**Which of the crystals that contain sulfur has the wanted band gap**

Which of 12 crystals that contain sulfur has a band gap of 2.036 eV, within 0.200 eV? We calculate the band gap for one candidate at a time with G0W0@r2SCAN in VASP. The crystal structures were relaxed with HSE06+D3 before these calculations.

The mean atomic mass of every candidate is already known and is listed below.

```
candidate        mean atomic mass (u)
In8Se5S3 (Cm)                   88.10
Sn4TeS7 (P3m1)                  68.91
SnS2 (P6_3mc)                   60.94
HC5SIO (P2_1/c)                 26.22
InS (R-3m)                      73.44
SbS2 (C2/m)                     61.96
V2Pd3S8 (P-3m1)                 52.12
H2C4SN (P2_1/c)                 12.02
W2TeSe2S (P3m1)                114.21
HgS (P3_221)                   116.33
Mo4Se7S (R3m)                   80.72
CS2 (rutile)                    25.38
```

The search is guided by earlier results for crystals that contain sulfur: where the mean atomic mass is higher, the band gap is mostly smaller. First we calculate W2TeSe2S: the band gap is 1.159 eV. We need a higher value and therefore a lower mean atomic mass. The next candidate, In8Se5S3 (88.10 u), yields 1.540 eV. Drawing a straight line through the last two results gives a mean atomic mass of about 54.11 u for the target. Next, then, is V2Pd3S8 (52.12 u), with 2.129 eV. The calculation for V2Pd3S8 gives 2.129 eV, which meets the target. In total the search needed three runs.